WC calculations with SIESTA 5.4.2 locate the biaxial strain in the (001) plane giving B2SbAs (P-4m2) a minimum direct gap of 0.744 eV (tolerance 0.020 eV). Calculations are available only at -2, -1, 0, +1 and +2 %.

At 0 %, the result is 0.979 eV.

This is too high, and one run does not show the direction, so a second run follows at -1 %. It gives 1.029 eV.

The step went the wrong way, so +1 %, on the other side, follows. It gives 0.917 eV.

The last step did not go far enough. The next run, at +2 %, gives 0.740 eV.

This meets the target of 0.744 eV within tolerance, ending the search after four runs.

Between the runs, interpolation gives about +1.98 % for exactly 0.744 eV.